## Selection from crystals that contain indium by band gap

Calculations with PBEsol in the unnamed plane-wave code were used to find, among 10 crystals that contain indium, one whose band gap is 0.893 eV, within 0.030 eV. One candidate was calculated at a time. From earlier calculations, the following values of formation energy are available for the candidates:

```
candidate	structure	formation energy (eV/atom)
Al3InAs2N2	C2	-0.5718
Al2GaInBAs5	R3m	-0.1161
In2AsN	P3m1	0.1359
Ga2InN3	C222	-0.3425
InAg3	I4/mmm	-0.0665
In3Ag2	C2/m	0.0088
Ba2TaInO6	P4/mmm	-2.7076
In3Au2	C2/m	-0.1215
In2O3	Pnma	-1.4386
Al3GaIn2P6	P3m1	-0.3946
```

The candidates were chosen with the help of earlier results for crystals that contain indium, in which a higher formation energy mostly goes together with a smaller band gap.

1. The first candidate taken was Ga2InN3, and its band gap came out as 0.701 eV.
2. Too low, so the search moved to a lower formation energy, choosing Al3InAs2N2 at -0.5718 eV/atom. It gave 0.873 eV.

This lies within the tolerance, and the search was stopped after two runs, with this crystal as the result.